The question is at which pressure the lattice parameter a of Bi2Te3 (R-3m) comes to 4.3083 Å, within 0.0050 Å. It is settled by MS-B86bl calculations run in VASP 6.6.1. Runs are possible only at 0, 1, 2 and 3 GPa.

Run one is at 0 GPa and gives 4.4169 Å. Next run: 2 GPa, chosen because the value is too high and pressure usually shortens the lattice parameters. It gives 4.3589 Å. By a straight line through the last two points, the target lies at about 3.7 GPa. The run at 3 GPa, the closest setting available, gives 4.3085 Å. This is within the tolerance, so the search ends.